A search for a target volume per atom of H4CN2O (P-42_1m) by adjusting the pressure

The question here is which pressure brings the volume per atom of H4CN2O (P-42_1m) to 7.432 Å³ within 0.070 Å³. It is answered with rVV10 calculations in the unnamed code. The choice is limited to 0, 2, 4 and 6 GPa, because runs were possible only at these settings.

A first run at 0 GPa results in 8.862 Å³. Up to this point the value was too high. It is known that pressure lowers the volume per atom, so the search moved to 2 GPa and obtained 8.190 Å³. From a straight line through the last two runs, the target should be reached near 4.3 GPa. The run at 4 GPa, the nearest available setting, gives 7.768 Å³. A linear estimate from the last two runs puts the target at about 5.6 GPa, so the next run is at 6 GPa, the nearest setting available. It gives 7.457 Å³. The result lies close enough to 7.432 Å³ to count as a match, and the search stopped here.

The following table gives every run from this section in the order of calculation.

```
pressure (GPa)  volume per atom (Å³)
0                              8.862
2                              8.190
4                              7.768
6                              7.457
```